**Selecting among crystals that contain gallium a crystal with a chosen shear modulus**

In this example we ask which of 11 crystals that contain gallium has a shear modulus of 17 GPa, within 2 GPa. The shear modulus is calculated for one candidate at a time, using SevenNet-l3i5 in SevenNet. Before we begin, it is helpful to see the formation energy of each candidate. The values in the table come from earlier calculations.

| candidate | structure | formation energy (eV/atom) |
|---|---|---|
| Al10GaInN12 | C2/m | -0.963 |
| Nb5Ga2W | P-4m2 | -0.176 |
| Ga2CO | R3m | -0.504 |
| GaIn3As2N2 | Pm | 0.068 |
| ScAlGa2In2N6 | Cm | -0.614 |
| GaAlP2 | P4/mmm | -0.217 |
| ZnGaCu2 | P4/mmm | -0.089 |
| Al2GaF9 | P4/mmm | -3.256 |
| GaHgSbTe | R3m | -0.166 |
| Ga3InSb4 | P-43m | -0.126 |
| Lu2AlGaO6 | R3 | -2.973 |

For crystals that contain gallium, earlier results suggest a simple rule: where the formation energy is higher, the shear modulus is mostly lower. We let this rule guide the search.

1. To begin with, we calculate GaAlP2 and find a shear modulus of 44 GPa.
2. We are above the target, so we look for a higher formation energy. The choice falls on GaIn3As2N2, with 0.068 eV/atom, which gives 18 GPa.

With this result we have found the crystal we were looking for, and no further candidates need to be examined.